**Search among films that contain chromium for a given surface energy**

This section looks among 12 films that contain chromium for one whose surface energy lies within 0.1 J/m² of 3.1 J/m². Each candidate was calculated in turn with MACE-MPA-0 in MACE.

For each candidate, the mean nearest-neighbour distance was already available from earlier calculations. These values are as follows.

```
candidate,crystal structure,film,mean nearest-neighbour distance (Å)
Cr2NiTe4(001),C2/m,11.9 Å,2.616
TaCrC2(10-10),R-3m,3.6 Å,2.024
NaCrS2(11-20),P-3m1,3.5 Å,2.410
NbCrC2(11-20),P-6m2,5.8 Å,1.988
Nb2CrFe(110),P4/mmm,6.5 Å,2.609
CrB(110),I4_1/amd,5.1 Å,1.938
CrWSi4(100),C2/m,11.5 Å,2.505
Cr2WP3(11-20),P-6m2,6.2 Å,2.304
Nb2MnCrP2(100),Pmn2_1,3.5 Å,2.407
CrB4(110),Immm,9.7 Å,1.785
Cr3B4(100),Immm,7.2 Å,1.897
CrTe(10-10),NiAs type,10.7 Å,2.829
```

Earlier results for films that contain chromium show that those with a larger mean nearest-neighbour distance mostly have a lower surface energy, and I used this to guide the choice.

I began with Cr2WP3(11-20), which gave 2.1 J/m².

This is too low, so I turned to a crystal with a smaller mean nearest-neighbour distance: CrB(110), whose mean nearest-neighbour distance is 1.938 Å. It gave 3.0 J/m².

This crystal is the one that was sought, and the search ended after two runs.